Al4Ga3As6P (Cm): choosing the biaxial strain in the (100) plane to reach a target volume per atom

We want to find the biaxial strain in the (100) plane at which Al4Ga3As6P (Cm) has a volume per atom of 22.15 Å³, give or take 0.07 Å³. The runs use PET-MAD-S 1.6 in UPET 0.3.1. For this question the available settings are -2, -1, 0, +1 and +2 %. Intermediate values cannot be run.

The first run, at -2 %, gives 21.84 Å³. The result so far is too low, and stretching a crystal usually gives it more volume. On that basis the search continues with -1 %, which returns 22.17 Å³. That is close enough to the target of 22.15 Å³, and the search stops after two runs.